The task is to find the biaxial strain in the (001) plane at which Si4Ge3SnC2 (Cm) has a strain normal to the plane of 0.7 %, within 0.1 %. The runs use PBEsol in the unnamed plane-wave code. Results can be obtained for -2, -1, +1 and +2 %, and for no other settings.

Starting at +1 %, the result is -0.6 %. So far the result is too low, and a crystal that is stretched in a plane usually gets thinner across it. This points to -1 % as the next setting. It gives 0.7 %. Here the result meets the target of 0.7 % within the tolerance, and the search is finished.